Search over pressure for a chosen volume per atom of PaBa2YO6 (Fm-3m)

Goal: a volume per atom of 16.4 Å³ for PaBa2YO6 (Fm-3m), within 0.1 Å³, by adjusting the pressure. All runs use r2SCAN in the unnamed code. In this workflow I am limited to the settings 0, 2.5, 5 and 10 GPa.

At 0 GPa, the first calculation yields 17.0 Å³.

So far the result has been too high. Pressure lowers the volume per atom, which is why I chose 2.5 GPa for the next run. The result was 16.7 Å³.

Drawing a straight line through the last two points, I expect the target at about 5.0 GPa. The run at 5 GPa, the nearest setting, gives 16.4 Å³.

The run at 5 GPa meets the target of 16.4 Å³ with 16.4 Å³, after three runs in total.